We searched for the pressure that brought the band gap of SnSiO4 (R-3m) to 3.12 eV, to within 0.03 eV, using PBEsol calculations in Quantum ESPRESSO. Only a fixed set of settings was available for the simulations: 0, 2, 4 and 8 GPa.

Starting at 0 GPa, the calculation returned 2.77 eV.

Since the first run, at one end of the settings, had landed too low, the remaining candidates all lay on one side of it. The calculation at 4 GPa followed and returned 3.13 eV. That was close enough to 3.12 eV, and the search ended after two runs.